## Value of share of Zn replaced by Mg giving a required density for Zn2SnO4 (spinel)

At which share of Zn replaced by Mg does the density of Zn2SnO4 (spinel) reach 6.17 g/cm³, within 0.07 g/cm³? Calculations with PBE in the unnamed code answer this. Runs are possible only at the following settings: 0, 25, 50, 75 and 100 %.

A first run at 75 % yields 5.09 g/cm³. This is too low, and one run does not show which way to go. A second run at 100 % gives 4.71 g/cm³. A straight line through the last two runs reaches the target at about 4 %. The nearest available setting, 0 %, gives 6.20 g/cm³. This meets the target within the tolerance. The search ends after three runs.